# Finding the strain along the line at right angles to a shortest lattice vector under uniaxial stress that gives WTeSe (single layer) the wanted mean nearest-neighbour distance

At what strain along the line at right angles to a shortest lattice vector under uniaxial stress does the mean nearest-neighbour distance of WTeSe (single layer) come to 2.5916 Å, within 0.0001 Å? This is settled by calculations with VASP using PBEsol. Calculations are available only at -1, 0, +1 and +2 %, so the answer has to be drawn from these settings.

The search begins at 0 %, where the result is 2.5861 Å.

The result so far was too low, and since stretching a crystal usually moves its atoms apart, the next run used +2 %, which gave 2.5916 Å.

The run at +2 %, giving 2.5916 Å, satisfies the target, and the search ends after two runs.